Which of these 12 crystals of space group P2/m has a net spin moment per atom of 0.82 μB, within 0.03 μB? We find out by running PBE in the unnamed code on one candidate at a time. From earlier calculations we already have the mean nearest-neighbour distance of each candidate, and we put them in a table.

| candidate | mean nearest-neighbour distance (Å) |
|---|---|
| TiNb2CrN4 | 2.122 |
| Co2Cu | 2.478 |
| MnFeB8 | 1.768 |
| NaCr2S4 | 2.454 |
| NaFe2S4 | 2.370 |
| CoCu | 2.464 |
| Li4MnCo3O8 | 1.977 |
| Ti3VO8 | 1.944 |
| Fe3NiAs8 | 2.355 |
| Ti3TaO8 | 1.962 |
| Mg3CuO4 | 2.105 |
| Hf2TiVN4 | 2.183 |

We lean on a trend from earlier results. In crystals of space group P2/m, the ones with a larger mean nearest-neighbour distance mostly show a larger net spin moment per atom, and that tells us where to look. First up is NaCr2S4. It comes out at 0.71 μB. Since we're below the target, we try Co2Cu, with its larger mean nearest-neighbour distance of 2.478 Å. It gives 1.12 μB. Since we're above the target, we try CoCu, with its smaller mean nearest-neighbour distance of 2.464 Å. It gives 0.80 μB. With 0.80 μB, CoCu meets the target of 0.82 μB, and we stop.